# Searching crystals that contain manganese for a given longitudinal speed of sound

Here we have 13 crystals that contain manganese, and we want the one whose longitudinal speed of sound is 5.4 km/s, within 0.2 km/s. We'll compute longitudinal speed of sound candidate by candidate with PBEsol in the unnamed plane-wave code.

From earlier calculations we already know the volume per atom for every candidate. The table lists them.

| candidate | structure | volume per atom (Å³) |
|---|---|---|
| MnCoRuSi | F-43m | 11.72 |
| Mn2P | I4/mcm | 10.51 |
| Y2Mn2O7 | Fd-3m | 10.86 |
| Mn3As | Pm-3n | 11.24 |
| Mn3Fe6SiGe2 | Immm | 10.88 |
| MnCo2Ge | Heusler | 11.29 |
| MnF2 | rutile | 12.85 |
| Nb2MnGe | Ama2 | 14.76 |
| LuMnRh2 | Heusler | 15.72 |
| Mn2TeSe | C222 | 25.62 |
| Nb2Mn2O7 | C2/m | 13.81 |
| Mn2FeAs6C6 | P-31m | 19.47 |
| MnCoC2O6 | R-3 | 9.48 |

Here's a helpful pattern: among crystals that contain manganese, the volume per atom and the longitudinal speed of sound tend to move in opposite directions. A larger volume per atom mostly means a lower longitudinal speed of sound.

The first candidate is MnCoC2O6, which gives 6.6 km/s. Since the result is above the target, we pick MnF2 with its larger volume per atom of 12.85 Å³. That gives 5.7 km/s. Fitting a straight line through the last two results, we'd want a volume per atom of roughly 13.97 Å³. Nb2Mn2O7 comes closest among the rest at 13.81 Å³. It gives 5.3 km/s. This crystal fits, and the search ends after three runs.